To find the strain along [11-20] under uniaxial stress at which Rh (hcp) has a density of 12.36 g/cm³ (within 0.01 g/cm³), I did a series of PBEsol runs with CP2K. We can run at 0, +0.8, +1.6 and +2.4 %, but not at anything in between or beyond those.

The first run, at 0 %, gave 12.49 g/cm³. So far the value had come out too high. As stretching a crystal usually lowers its density, the sensible next step was +1.6 %, and that run gave 12.41 g/cm³. Going by a straight line through the two most recent runs, the target should lie near +2.60 %. I used the nearest available setting, +2.4 %, which gave 12.36 g/cm³. This meets the target of 12.36 g/cm³. The answer is therefore +2.4 %, with 12.36 g/cm³, found in three runs.